## Adjusting share of Ge replaced by Si to reach a target lattice parameter a in BaAlGe (P-6m2)

Using r2SCAN in VASP 6.6.1, runs on BaAlGe (P-6m2) are made at several values of share of Ge replaced by Si until the lattice parameter a comes to 4.3495 Å, within 0.0020 Å. Calculations could be carried out only at the following settings: 0, 33.3, 66.7 and 100 %.

A first calculation was made at 66.7 %. It gave 4.3188 Å. As the value is too low and the direction is not yet known, a second point was calculated at 100 %. The result was 4.3040 Å. That step increased the distance to the target. The search was therefore continued on the other side, at 0 %, giving 4.3490 Å. The result agrees with the target of 4.3495 Å within the tolerance, so no further runs are needed. The search took three runs.